Which of the crystals that contain niobium had the wanted effective electron mass

Among 12 crystals that contain niobium, one was sought with an effective electron mass of 0.287 mₑ, within 0.070 mₑ. The mBJ calculations, run in VASP, took one candidate at a time. The calculations started from structures that had already been relaxed with PBEsol. Previous calculations supplied the starting point, namely the minimum direct gap of each candidate, listed here.

```
candidate,minimum direct gap (eV)
NbAsO4 (Cmmm),0.86
Li2TaNbO6 (R-3),3.98
ScNbO4 (Cmmm),3.12
TaNbAg2O6 (R-3),1.69
Sr2NbBiO6 (I4/m),2.67
MgTaNbO6 (P4_2nm),3.45
Nb2O5 (C2/c),3.45
Li2TaNbO6 (P4/m),3.43
NbTlO4 (Cmmm),2.55
LaScNb2O8 (I-4),4.38
Li2NbAsO6 (R3),4.23
LiTaNbHO6 (R3),4.07
```

The choice of candidates drew on a pattern seen earlier in crystals that contain niobium: where the minimum direct gap was larger, the effective electron mass was mostly larger as well. The calculation for TaNbAg2O6, the first candidate, gave 0.596 mₑ. Since the value was above the target, NbAsO4 was tried next, with a smaller minimum direct gap of 0.86 eV. The result was 0.318 mₑ. With that result, the search had found its crystal after two runs.